Among 12 crystals of space group P4/mmm, which one reaches a longitudinal speed of sound of 5.438 km/s, within 0.100 km/s? Calculations with PBE in VASP 6.6.1 go through them one at a time. Here is the mean atomic mass of every candidate, which is known beforehand.

| candidate | mean atomic mass (u) |
|---|---|
| NaLaAsI | 91 |
| TaCo2Ru | 100 |
| FeCu3 | 62 |
| TaAlRu2 | 103 |
| AlMo3 | 79 |
| Y2PN | 56 |
| YSc2GaN4 | 38 |
| RbNaTa2O6 | 57 |
| MgZnO2 | 30 |
| TaNbSi2 | 83 |
| TiNbB2 | 41 |
| Lu2PN | 99 |

In earlier results for crystals of space group P4/mmm, a lower longitudinal speed of sound mostly came with a higher mean atomic mass, so the mean atomic mass serves as a guide.

The first candidate is TiNbB2, with a longitudinal speed of sound of 8.098 km/s. The result is above the target. Moving to a higher mean atomic mass, we try Lu2PN (99 u), which gives 4.964 km/s. The last two results, taken on a straight line, suggest a mean atomic mass of roughly 90 u. Nearest to that among the rest is NaLaAsI (91 u), giving 3.769 km/s. Here the rule of thumb fails: NaLaAsI lands further from the target. Mean atomic mass is clearly only part of the picture. The search continues. Since the value falls short, we turn to RbNaTa2O6, with a lower mean atomic mass of 57 u. The result is 6.753 km/s. A linear estimate from the last two results points to a mean atomic mass of about 72 u. The closest remaining candidate is AlMo3 (79 u), which gives 6.106 km/s. That is too high, so a crystal with a higher mean atomic mass is next: TaNbSi2, whose mean atomic mass is 83 u. It gives 5.488 km/s. That is a match, which ends the search after six runs.